Calculations with r2SCAN in GPAW are carried out at several values of the pressure until the volume per atom of TaGa3 (I4/mmm) lies within 0.1 Å³ of 15.3 Å³. The settings open to calculation are restricted to 0, 3, 6 and 9 GPa.

Starting at 0 GPa, one obtains 15.6 Å³. It is known that pressure lowers the volume per atom. With the current value too high, the appropriate next setting is therefore 3 GPa, giving 15.3 Å³. The result meets the target within the tolerance, and the search stops here, after two runs.